Thickness of a film with (001) faces as a control on the work function of AlAu2 (I4/mmm)

We want the work function of AlAu2 (I4/mmm) at 4.27 eV, within 0.01 eV. Calculations with vdW-DF-cx in SIESTA 5.4.2 tell us which thickness of a film with (001) faces achieves this. Here the calculation accepts only a few settings, namely 4.4, 8.8, 13.1 and 17.5 Å.

At 17.5 Å, our first run yields 4.52 eV. Our first choice is the setting at one end of the range, and the result is too high. Only one side is left to search. We continue with 13.1 Å, which gives 4.43 eV. The value approaches the target but does not reach it. At 8.8 Å, further along, we get 4.38 eV. We are moving toward the target, but too slowly. A run further on, at 4.4 Å, gives 4.27 eV. After four runs, 4.4 Å gives 4.27 eV, which meets the target.